## Finding the biaxial strain in the (100) plane that gives MnHg2S3 (I-4m2) a chosen mean nearest-neighbour distance

We searched for the biaxial strain in the (100) plane that gave MnHg2S3 (I-4m2) a mean nearest-neighbour distance of 2.4851 Å, within 0.0005 Å. The calculations used PET-OMat-S+D3(BJ) in UPET. The answer had to come from runs at 0, +0.5, +1 and +1.5 %. Those were the only settings allowed.

A first run at 0 % came out at 2.4750 Å. We had a value that was too low. The physics was clear: stretching a crystal usually moves its atoms apart. So +0.5 % came next. Its result was 2.4782 Å. Fitting a straight line to the last two points gave about +1.58 %. At +1.5 %, the nearest available setting, the value was 2.4854 Å. This lay within the tolerance of the target, so we stopped.

For reference, every run is listed below in the order it was made.

\begin{tabular}{lr}
\hline
strain (\%) & mean nearest-neighbour distance (Å) \\
\hline
0 & 2.4750 \\
0.5 & 2.4782 \\
1.5 & 2.4854 \\
\hline
\end{tabular}